Our task is to find, among 10 crystals that contain magnesium, a crystal whose effective electron mass is 0.537 mₑ, within 0.010 mₑ. We use PBEsol in VASP and calculate one candidate after another. Here is the band gap for each candidate, as found in earlier calculations:

\begin{tabular}{lrr}
\hline
candidate & structure & band gap (eV) \\
\hline
MgZnTe2 & P-4m2 & 1.53 \\
MgBeCd2Te4 & P3m1 & 1.22 \\
RbYMg4As4 & P2/m & 0.70 \\
BaMgAg2P2O8 & P-3m1 & 2.10 \\
Mg4Te3Se & P3m1 & 1.93 \\
MgZn3Cl8 & P1 & 4.26 \\
Mg3ZnTe4 & Cm & 1.63 \\
CsMg2TlCl6 & P-6m2 & 4.37 \\
Mg2AlAgS4 & I-42m & 2.34 \\
Mg3ZnSi2Ge2N8 & P1 & 3.12 \\
\hline
\end{tabular}

Earlier results for crystals that contain magnesium show that those with a larger band gap mostly have a larger effective electron mass. We use this to guide our choice.

1. First we calculate MgBeCd2Te4 and get an effective electron mass of 0.118 mₑ.
2. To bring the value up, we go to a crystal with a larger band gap: CsMg2TlCl6, at 4.37 eV. This gives 0.536 mₑ.

This crystal meets the target of 0.537 mₑ, so no more candidates need to be checked. In total the search took two runs.